The goal is a density of 8.08 g/cm³ for NbCr2 (cubic Laves), within 0.01 g/cm³. We look for the biaxial strain in the (001) plane that gives it. The runs use PBEsol in Quantum ESPRESSO 7.5. The catch is that runs exist for -1.2, 0, +1.2 and +2.4 % and for nothing in between.

At +2.4 %, the first run gives 7.96 g/cm³. The value came out too low. What we know is that stretching a crystal usually lowers its density. So +1.2 % is the sensible next step. It gives 8.01 g/cm³. From a straight line through the last two runs, the target sits at roughly -0.5 %. Running at 0 %, the closest option, gives 8.07 g/cm³. That is close enough to the target. The search took three runs.